At which biaxial strain in the (0001) plane does the strain normal to the plane of NbMo3SeS7 (P3m1) reach 0.22 %, within 0.03 %? Calculations with PBE+D3(BJ) in GPAW 26.7.0 are used to find out. For this, the options are -1, -0.5, +0.5 and +1 %, with nothing outside that list.

Run one is at +1 % and comes out at −0.33 %.
The value so far is too low. Since a crystal that is stretched in a plane usually gets thinner across it, the next run uses +0.5 %, which gives −0.17 %.
By a linear estimate from the last two points, the target sits at about −0.72 %. The run at −0.5 %, the closest available, gives 0.15 %.
That moved in the right direction, though not far enough. Going on to −1 % gives 0.32 %.
No setting hits the target. −1 % and −0.5 % are neighbouring settings whose results bracket 0.22 %, but neither is within tolerance. The closer one is −0.5 %, at 0.15 %, and a straight line between the two results crosses 0.22 % at about −0.71 %.